## Searching films with (100) faces for a target minimum direct gap

Using PBEsol in VASP, we calculate the minimum direct gap of 10 films with (100) faces one by one until we find a value within 0.100 eV of 1.747 eV. From earlier calculations, the mean nearest-neighbour distance of each candidate is already known:

```
candidate       crystal structure    film  mean nearest-neighbour distance (Å)
ZrSiO4(100)              I4_1/amd   9.9 Å                               1.7163
Al2GaP2N(100)                Imm2   9.0 Å                               2.1212
PbO2(100)                  rutile   5.0 Å                               2.1315
ScGaO3(100)                  C2/m  12.5 Å                               1.8844
Mg5TeS4(100)                I-4m2   6.2 Å                               2.4322
CaLi2GeO4(100)              I-42m  12.8 Å                               1.8755
Te2Se(100)                     C2  10.8 Å                               2.6509
Si4SnC(100)                  Imm2   3.6 Å                               2.0941
Zn5Te2Se3(100)               Imm2   8.2 Å                               2.4392
AlGa2P2N(100)                Imm2   7.2 Å                               2.1093
```

We rely on a trend seen earlier for films with (100) faces: where the mean nearest-neighbour distance is larger, the minimum direct gap is mostly smaller. This helps decide which candidate comes next.

Run 1: Te2Se(100), giving 0.594 eV.

To bring the value up toward the target, we try a smaller mean nearest-neighbour distance. Mg5TeS4(100), at 2.4322 Å, gives 1.807 eV.

That result is within the tolerance, so this crystal is the one sought.